## The biaxial strain in the (001) plane at which SnPbO3 (Amm2) reaches a target density

Runs with LDA in GPAW are used to determine the biaxial strain in the (001) plane at which SnPbO3 (Amm2) has a density of 9.58 g/cm³, within 0.03 g/cm³. Runs can be carried out at -3.6, -2.4, -1.2 and 0 %, and nowhere in between.

Starting at −1.2 %, the result is 9.50 g/cm³. At this stage the result is too low. It is known that stretching a crystal usually lowers its density, so the search moved to −2.4 %, which gave 9.63 g/cm³. The target of 9.58 g/cm³ falls between the results of two adjacent settings, −2.4 % and −1.2 %, and no available setting lies between these. Neither result is within the tolerance. The best available is −2.4 %, giving 9.63 g/cm³, and a straight-line estimate places the target near −1.9 %.